# Effective electron mass among crystals of space group I-4m2

The question here is which of 13 crystals of space group I-4m2 reaches an effective electron mass of 0.561 mₑ, give or take 0.020 mₑ. We calculated the effective electron mass one candidate at a time, using LAK in VASP 6.6.1. We start from the minimum direct gaps of the candidates, which were calculated before:

```
candidate,minimum direct gap (eV)
Si2C3,2.4
Ga2BP3,1.3
In5AsP4,1.1
Mg5SeS4,4.1
Ga2InB2N5,2.2
Hf2SiSnO8,4.3
In3As2P,0.6
YTaGe2O8,4.4
Al5Sb3As2,1.4
ZrHf2SiO8,4.8
Hf2SiGeO8,5.7
Ga2In3P5,1.6
Al2In3P5,2.1
```

To pick candidates, we used a trend from earlier results for crystals of space group I-4m2. There, a larger minimum direct gap mostly comes with a larger effective electron mass.

1. For Al5Sb3As2, our first candidate, we get an effective electron mass of 0.184 mₑ.
2. This is lower than we want, so we went to Si2C3, whose minimum direct gap of 2.4 eV is larger. We get 0.385 mₑ.
3. Since this is too low, the next candidate should have a larger minimum direct gap. We chose Mg5SeS4 (4.1 eV) and got 0.296 mₑ.
4. With Mg5SeS4 the value moved the wrong way, even though the rule of thumb said otherwise. The minimum direct gap alone does not settle it, so we went on. Since the value fell short of the target, ZrHf2SiO8, with its larger minimum direct gap of 4.8 eV, was taken next, giving 0.627 mₑ.
5. From a straight line through the last two results, the target lies at a minimum direct gap of about 4.7 eV. The nearest candidate left is YTaGe2O8, with 4.4 eV, giving 1.874 mₑ.
6. This goes against the rule of thumb: YTaGe2O8 takes us further from the target. Clearly the minimum direct gap does not decide everything, so we continued. Since the result is too high, we choose a crystal with a smaller minimum direct gap. This is Hf2SiSnO8, at 4.3 eV. Its result is 0.575 mₑ.

That is close enough, so this is the one.